This search looked for a crystal among 12 crystals of space group Pmm2 that contain palladium with a formation energy of −0.12 eV/atom, within 0.02 eV/atom. The formation energy was computed one candidate at a time, with PET-OMat-S in UPET.

Earlier calculations had given the volume per atom for each candidate, as shown in the following table.

| candidate | volume per atom (Å³) |
|---|---|
| MnCoNi5Pd | 11.623 |
| Pd2SiGe | 16.908 |
| NiPdS2 | 17.538 |
| PdPtS2 | 19.166 |
| Fe2CoNi3Pd2 | 12.286 |
| Hf2PdPtSiGe | 19.077 |
| CuAuPdSn | 16.792 |
| CoNi2Pd | 12.103 |
| In4Ni6AuPd | 16.896 |
| Cu4AuPd3 | 13.991 |
| Fe2Ni3Pd2Ru | 12.681 |
| FeCoPd2 | 13.623 |

Earlier results for crystals of space group Pmm2 that contain palladium showed that those with a larger volume per atom mostly had a lower formation energy, and this was used to guide the choice of candidates.

The search began with CoNi2Pd. Its formation energy came out as 0.07 eV/atom. Because the result was too high, the search turned to a larger volume per atom. Cu4AuPd3, with a volume per atom of 13.991 Å³, gave −0.11 eV/atom. The result was within the tolerance, so this crystal was the one looked for.